# Screening crystals of two elements for a target density

Which of 13 crystals of two elements has a density of 12.9 g/cm³ (tolerance 0.5 g/cm³)? Candidates are evaluated sequentially with PET-OMAD-S in UPET. The candidates and their known mean atomic mass:

| candidate | structure | mean atomic mass (u) |
|---|---|---|
| CsI | CsCl type | 129.91 |
| Nb4W5 | P-3m1 | 143.42 |
| OsS2 | Pa-3 | 84.78 |
| NbIr | P4/mmm | 142.56 |
| Au3Si | Fm-3m | 154.75 |
| Li2Te | antifluorite | 47.16 |
| YB6 | Pm-3m | 21.97 |
| HfTa | Cmmm | 179.72 |
| CuPt | P4/mmm | 129.31 |
| Ta8Au | I4/mmm | 182.73 |
| BP | NiAs type | 20.89 |
| TeSe3 | Im-3m | 91.13 |
| WC | zinc blende | 97.93 |

For crystals of two elements, a higher density is mostly found together with a higher mean atomic mass, according to earlier results. Candidates are chosen accordingly.

For Li2Te, the first candidate, the calculated density is 3.5 g/cm³.

The last value lies below the target. Moving to a higher mean atomic mass, NbIr (142.56 u) is calculated, and 15.2 g/cm³ is obtained.

The last two points, taken as linear, give a mean atomic mass of about 123.81 u for the target. The nearest remaining candidate, CuPt with 129.31 u, gives 16.2 g/cm³.

Contrary to the rule, the result for CuPt is further from the target. Mean atomic mass therefore does not fully control the result. The next candidate, TeSe3, has a lower mean atomic mass of 91.13 u, chosen because the last result was too high. Its result is 6.3 g/cm³.

The result is too low. Next is a crystal with a higher mean atomic mass: WC, with 97.93 u. It gives 12.8 g/cm³.

With this result, the crystal matching the target of 12.9 g/cm³ is found.